We search 12 crystals that contain nitrogen for a band gap of 0.20 eV. The tolerance is 0.05 eV. Candidates are calculated one after the other with PBE in GPAW 26.7.0.

Below, each candidate appears with its known mean atomic mass.

\begin{tabular}{lrr}
\hline
candidate & structure & mean atomic mass (u) \\
\hline
B6PN5 & Cm & 13.8 \\
Al3As2N & I-4m2 & 40.8 \\
HfMoN2 & P-6m2 & 75.6 \\
Nb3MoN4 & Pm-3m & 53.8 \\
HfHgSbN & P3m1 & 128.7 \\
V3In3N8 & Pm & 43.5 \\
TiNbN2 & P-3m1 & 42.2 \\
YSc2InN4 & I-4m2 & 43.7 \\
HfTi2N3 & I4/mmm & 52.7 \\
Al2InN3 & P3m1 & 35.1 \\
TiInCN & R3m & 47.2 \\
AlIn2BN4 & P3m1 & 40.4 \\
\hline
\end{tabular}

This trend holds for crystals that contain nitrogen in earlier results: a higher mean atomic mass mostly means a smaller band gap. It guides the next choice.

The first candidate is Nb3MoN4. Its band gap comes out at 0.00 eV.

Since this is too low, a crystal with a lower mean atomic mass is taken next: V3In3N8, with a mean atomic mass of 43.5 u, which gives 1.31 eV.

The last two results suggest, by a linear estimate, a mean atomic mass of about 52.2 u. HfTi2N3 is closest among those left, at 52.7 u. It yields 0.00 eV.

A linear estimate from the last two results points to a mean atomic mass near 51.3 u. The closest remaining candidate is TiInCN (47.2 u). Its result is 0.18 eV.

TiInCN meets the target of 0.20 eV with 0.18 eV. This took four runs.